# Finding the thickness of a film with (10-10) faces that gives AlAs (wurtzite) the surface energy I want

The aim is to locate the thickness of a film with (10-10) faces for which the surface energy of AlAs (wurtzite) comes to 0.622 J/m² within 0.001 J/m², using PBE in VASP. Keep in mind that the available settings are limited to 3.5, 7, 10.5 and 14 Å.

The search begins at 7 Å, which gives 0.610 J/m².

The result lies below the target, and a second run at 10.5 Å is needed to see which way the value moves. It comes out at 0.622 J/m².

That is within the tolerance of the target, so the search stops here.